**Finding the strain along [100] under uniaxial stress at which PbZrO3 (Amm2) reaches a target density**

The task is to find the strain along [100] under uniaxial stress at which PbZrO3 (Amm2) has a density of 8.228 g/cm³, to within 0.004 g/cm³. Calculations with PET-OMAD-S+D3(BJ), performed in UPET, provide the answer. Runs are available at -2.4, -1.6, -0.8 and 0 % and at no other settings.

At 0 %, the calculation yields 8.144 g/cm³. The value obtained so far is too low. Since stretching a crystal usually lowers its density, the next run uses -0.8 %, which gives 8.174 g/cm³. A straight line through the last two runs reaches the target at about -2.24 %. The nearest available setting is -2.4 %, which gives 8.229 g/cm³. This agrees with the target of 8.228 g/cm³ within the tolerance, which concludes the search after three runs.